Screening crystals that contain gallium for a specified Debye temperature

Which of 16 crystals that contain gallium has a Debye temperature of 386 K, within 10 K? The Debye temperature is calculated for one candidate at a time with PET-OMat-S in UPET. For all candidates, the mean atomic mass is known beforehand:

| candidate | structure | mean atomic mass (u) |
|---|---|---|
| LuGa2Pt | P4/mmm | 127 |
| Al5GaAsP5 | Pmm2 | 36 |
| AlGa6As4P3 | R3m | 60 |
| GaAgSe2 | P-4m2 | 84 |
| GaIn2As3 | I-4m2 | 87 |
| Ga2Cu2SeS3 | C2 | 55 |
| Y5Ga2N7 | R3m | 49 |
| Ga8AuSb | C222 | 88 |
| SrGaAg2 | R-3m | 93 |
| Al2GaSbP2 | Cm | 51 |
| Al3Ga5C6 | Pm | 36 |
| Zn3Ga2Ag3 | Pmm2 | 82 |
| Y2ScGaN4 | P-42m | 44 |
| SrGaNO2 | P4/mmm | 41 |
| AlGa3Sb2P6 | P1 | 55 |
| Al3Ga3As2P4 | Pmm2 | 47 |

Trend from earlier results, limited to crystals that contain gallium: higher mean atomic mass, mostly lower Debye temperature. Candidates are picked accordingly. The first candidate is AlGa3Sb2P6, with a calculated Debye temperature of 334 K. Since the value is below the target, a candidate with a lower mean atomic mass follows: Y2ScGaN4, at 44 u. Result: 407 K. The straight line through the last two results reaches the target at a mean atomic mass of about 47 u, and Al3Ga3As2P4 (47 u) is closest among those left. It gives 418 K. With Al3Ga3As2P4, the result went the wrong way, so the mean atomic mass is not all that counts. The search goes on from here. Since the value is above the target, a candidate with a higher mean atomic mass follows: Al2GaSbP2, at 51 u. Result: 381 K. The target value 386 K is met by this crystal, and the search stops.